Which biaxial strain in the (111) plane brings the volume per atom of CdS (zinc blende) to 25.18 Å³, give or take 0.03 Å³? The answer comes from PET-MAD-S 1.6+D3(BJ) calculations in UPET 0.3.1. At present, the runs are limited to -0.75, 0, +0.75 and +1.5 %.

Starting at -0.75 % gives a value of 24.81 Å³. So far the result is too low, and stretching a crystal usually gives it more volume. This points to 0 % as the next setting. It gives 24.97 Å³. A straight line through the last two runs reaches the target at about +0.98 %. The nearest available setting is +0.75 %, which gives 25.17 Å³. That result is close enough to 25.18 Å³, and the search stops after three runs.